We are looking for a crystal among 16 crystals of space group Cm whose band gap is 2.93 eV to within 0.10 eV. The band gap is calculated for one candidate after another, using HSE06@PBE in GPAW. Keep in mind that a different method, PBEsol, was used to relax the crystal structures before these calculations were done.

To guide the search, we can use the mean atomic mass of each candidate, which is already known and given in the table.

```
candidate	mean atomic mass (u)
Si9Ge2Sn	43
CdSiO3	38
ZnCd3Se4	90
Al5GaSb6	78
Ge4SnTe5	105
MgZnPb3Te5	135
MgSiO3	20
Cd5PbSe3S3	92
Zn4Be2Te2Se3S	67
MgZn4O5	37
GaInBN3	40
Zn4Te2SeS	78
YAlGaN3	38
ZnBe2CdTe3Se	82
ZrHfW2N4O4	63
Pb2Bi2Te5	163
```

To choose among the candidates, we relied on a trend seen in earlier results for crystals of space group Cm: a higher mean atomic mass mostly goes with a smaller band gap. Our first choice is ZnBe2CdTe3Se, with a calculated band gap of 2.44 eV. We need to bring the value up, so the next crystal should have a lower mean atomic mass. We pick ZrHfW2N4O4 (63 u) and get 2.38 eV. The result for ZrHfW2N4O4 does not fit the rule of thumb, since it lies further from the target than before. More than the mean atomic mass must play a part, so we keep searching. Since we are below the target, we look for a lower mean atomic mass. For GaInBN3 it is 40 u, and the result is 2.42 eV. This is too low, so we next take a crystal with a lower mean atomic mass: MgSiO3, whose mean atomic mass is 20 u. It gives 3.61 eV. Drawing a straight line through the last two results, we expect the target near a mean atomic mass of 31 u. The closest remaining candidate is MgZn4O5 (37 u), which yields 2.90 eV. So this is the crystal that was sought, and the search ends at this point.